Adjusting the pressure to set the density of Sr2HfTiO6 (P4/mmm)

For Sr2HfTiO6 (P4/mmm), the goal is a density of 6.86 g/cm³ within 0.02 g/cm³, and PET-MAD-S 1.6+D3(BJ) calculations in UPET are used to find the pressure that achieves it. Runs were possible at 0, 3, 6 and 12 GPa and at no other settings, which limits the question to these points.

At 0 GPa, the initial run gives 6.45 g/cm³. The value so far was too low. Because pressure raises the density, the next run used 6 GPa, which gave 6.66 g/cm³.

From the last two runs, a linear estimate puts the target at roughly 11.7 GPa. At 12 GPa, the closest setting available, the result is 6.85 g/cm³. That is close enough to the target of 6.86 g/cm³, and the search is complete after three runs.